The task: find, among 14 films that contain aluminium, a crystal whose band gap equals 1.82 eV to within 0.07 eV. PBE calculations in GPAW handle one candidate at a time. Earlier calculations give the mean nearest-neighbour distance of each candidate, as the following table lists.

```
candidate         crystal structure                     film  mean nearest-neighbour distance (Å)
Sc2AlN3(10-10)                P-3m1                    5.4 Å                                 1.95
LaMgAlAu(110)                 F-43m                    7.6 Å                                 2.97
AlAs(110)                         –  10 Å, As at the surface                                 2.46
AlBAs2(11-20)                   R3m                    9.2 Å                                 2.17
Al3As2P(11-20)                 P3m1                    8.0 Å                                 2.41
Al2O3(001)                     C2/m                   16.5 Å                                 1.79
AlGa2As3(11-20)                P3m1                    6.1 Å                                 2.48
Al3NiPt(11-20)                 P3m1                    8.3 Å                                 2.47
InAlN2(10-10)                  R-3m                    3.6 Å                                 1.88
LaCeAl2Si2(010)                Imm2                    8.5 Å                                 2.68
AlGa3Bi2As2(010)                 Cm                   10.8 Å                                 2.56
NbAlO4(010)                    Cmmm                    9.9 Å                                 1.92
AlCu(110)                    P4/mmm                    8.2 Å                                 2.60
Al5AsP4(100)                    I-4                    8.8 Å                                 2.37
```

Earlier results for films that contain aluminium show that those with a larger mean nearest-neighbour distance mostly have a smaller band gap. We use this to guide the choice.

The first candidate is AlBAs2(11-20), and its band gap comes out as 0.43 eV. That is too low, so we take a crystal with a smaller mean nearest-neighbour distance: Al2O3(001), with 1.79 Å. It gives 2.76 eV. A straight line through the last two results places the target at a mean nearest-neighbour distance of about 1.94 Å. Among the remaining candidates, Sc2AlN3(10-10) comes nearest, with 1.95 Å, and gives 1.84 eV. With this the target 1.82 eV is reached, and this crystal is our answer. The search uses three runs.